Here is how I searched 8 crystals that contain palladium for a transverse speed of sound of 1.6 km/s, within 0.1 km/s. The runs used MACE-MPA-0 in MACE, one candidate at a time. These are the known mean atomic masses of the candidates:

\begin{tabular}{lrr}
\hline
candidate & structure & mean atomic mass (u) \\
\hline
MnCo5Pd2 & I4/mmm & 70.31 \\
NiPdSn4 & P4/mmm & 106.66 \\
PdPtSiGe & Pc & 100.55 \\
Pd5PtSn8 & P2/m & 119.78 \\
Co2PdRuSi8 & P2/m & 45.84 \\
Pd3PtSi4 & Amm2 & 78.34 \\
LaInPd & P-62m & 120.05 \\
NiPd7B4 & Cm & 70.57 \\
\hline
\end{tabular}

The choice follows a trend seen for crystals that contain palladium: where the mean atomic mass is higher, the transverse speed of sound is mostly lower.

The first run was for PdPtSiGe. It gave a transverse speed of sound of 2.2 km/s.

That is too high, so I picked a crystal with a higher mean atomic mass: Pd5PtSn8, at 119.78 u. It gave 1.6 km/s.

This one fits, so I stopped here.